Among 14 crystals of three elements, I searched for one with an effective hole mass within 0.070 mₑ of 2.873 mₑ, calculating the candidates one at a time with PBEsol in VASP. For each candidate, the minimum direct gap is already known from earlier calculations. I collect these values in the following table.

```
candidate  structure  minimum direct gap (eV)
Mg2AsN3       Cmc2_1                      2.7
Ta2Te2Se9       Fdd2                      0.5
MgCd2Se3       I-4m2                      1.1
MgAs2O6     P4_2/mnm                      0.7
ZnAl2Te4         I-4                      1.7
Th2SeN2       I4/mmm                      1.7
Hf3TiO8         Immm                      2.6
MgBe2N2        P-3m1                      5.0
Sc3PO7           R3m                      4.9
MgZn2O3           R3                      1.4
Al4As3P        P-4m2                      1.3
Zn5HgTe6        P3m1                      0.5
Ga3AlAs4          Pm                      0.6
InSiP            R3m                      0.8
```

For crystals of three elements, earlier results indicate that a larger minimum direct gap mostly goes with a larger effective hole mass, and I chose the candidates with this in mind. The first candidate is Ta2Te2Se9, and its effective hole mass comes out as 0.793 mₑ. That is too low, so I turned next to a crystal with a larger minimum direct gap: Sc3PO7, whose minimum direct gap is 4.9 eV. It gives 2.886 mₑ. This crystal meets the target of 2.873 mₑ, and I ended the search here.